This search looks for the biaxial strain in the (001) plane at which the volume per atom of TiO2 (P4_2/mnm) comes to 10.20 Å³, to within 0.01 Å³. LDA calculations, run in CP2K 2026.2. The grid of settings is fixed at -0.5, 0, +0.5 and +1 %, so every run has to use one of these.

The starting run, at +0.5 %, yields 10.13 Å³.

As stretching a crystal usually gives it more volume, a value that is too low calls for a step toward +1 %. That run gives 10.19 Å³. This is within tolerance of the target, so the search ends.